## On locating a prescribed bulk modulus among crystals of two elements

A bulk modulus of 207 GPa, within 10 GPa, is to be found among 12 crystals of two elements. Calculations with LDA in the unnamed code are carried out for one candidate at a time.

From earlier calculations, the volume per atom is known for each of the candidates. The table below gives these values.

| candidate | volume per atom (Å³) |
|---|---|
| BN (Cm) | 8.64 |
| RuB2 (Pmmn) | 8.68 |
| CuPd (CsCl type) | 12.58 |
| GaSb (Immm) | 22.12 |
| SiO2 (Fd-3m) | 16.74 |
| MoGe2 (I4/mmm) | 14.54 |
| TaC (rock salt) | 10.74 |
| Li2S (antifluorite) | 14.38 |
| PbS (Cmcm) | 24.25 |
| NbIr (P4/mmm) | 15.31 |
| NbN (rock salt) | 10.33 |
| HfO2 (fluorite) | 10.42 |

Among crystals of two elements, earlier results indicate that the bulk modulus is mostly lower where the volume per atom is larger. The candidates are selected with this in mind.

As the first candidate, MoGe2 is taken. Its bulk modulus comes out as 188 GPa. Since the value falls short of the target, a candidate with a smaller volume per atom is chosen, namely CuPd (12.58 Å³). The calculation yields 207 GPa. With this, the crystal that was sought has been found.